At which pressure does the Fermi velocity of ScB2 (P6/mmm) come to 6.35 ×10⁵ m/s, within 0.01 ×10⁵ m/s? Calculations with r2SCAN, carried out in GPAW, are used to answer this. Calculations can be carried out only at the following settings: 0, 3, 6 and 12 GPa.

The initial calculation at 12 GPa yields 6.46 ×10⁵ m/s.

The first run, at the extreme setting, gave a value that was too high, which leaves only one direction open. The run at 6 GPa comes next and yields 6.39 ×10⁵ m/s.

Taking the last two runs and assuming a straight line, the target is expected near 2.6 GPa. The nearest possible setting is 3 GPa, and it gives 6.35 ×10⁵ m/s.

The target is thus met within the tolerance, and the search concludes after three runs.